## Search among crystals that contain gallium for a target effective hole mass

The target is an effective hole mass of 0.256 mₑ, within 0.030 mₑ. The candidates are 11 crystals that contain gallium. Each run uses r2SCAN in VASP 6.6.1 on one candidate. These calculations start from structures relaxed with PBEsol. The table shows the band gap for each candidate. These values were obtained in earlier calculations.

| candidate | structure | band gap (eV) |
|---|---|---|
| GaB3P4 | P-43m | 0.562 |
| AlGa6As4P3 | R3m | 1.351 |
| ZnAlGaSe4 | I-4 | 2.537 |
| Ga2Tl2TeSeS2 | Pma2 | 0.662 |
| Ga5As4P | R3m | 1.150 |
| AlGa4In2Sb7 | Imm2 | 0.436 |
| Al3Ga2As3P2 | Cm | 1.778 |
| GaInP2 | R3m | 1.125 |
| Al6GaInN8 | Pm | 2.996 |
| Sc2GaInN4 | R-3m | 2.133 |
| ZnAlGaO4 | R3m | 2.492 |

The choice of candidates is guided by earlier results. For crystals that contain gallium, those with a larger band gap mostly have a larger effective hole mass. AlGa6As4P3 is calculated first. It gives 0.208 mₑ. The value is below the target. The next candidate should have a larger band gap. Al3Ga2As3P2 has 1.778 eV, and it gives 0.254 mₑ. Al3Ga2As3P2 meets the target with 0.254 mₑ. The search took two runs.